Here the strain along [11-20] under uniaxial stress is varied until the transverse strain of GaIn3As3P (R3m) comes to 0.577 %, allowing 0.080 % either way. Each run is a PBEsol calculation in Quantum ESPRESSO. Only the following settings can be run: -3, -1.5, +1.5 and +3 %.

I started at +1.5 %, which gives -0.422 %.

The value so far is too low. Since a crystal that is stretched in one direction usually shrinks across it, the next setting to try is -1.5 %, which gives 0.434 %.

The last step went the right way but not far enough, so the next run is at -3 %, further on. It gives 0.831 %.

No setting hits the target. The target of 0.577 % lies between the results for -3 % and -1.5 %, which are neighbouring settings, but neither result is within tolerance. The closest is -1.5 %, with 0.434 %. A straight line between the two results reaches the target at about -2.0 %.

Here are all the runs described above, in the order they were made:

```
strain (%),transverse strain (%)
1.5,-0.422
-1.5,0.434
-3,0.831
```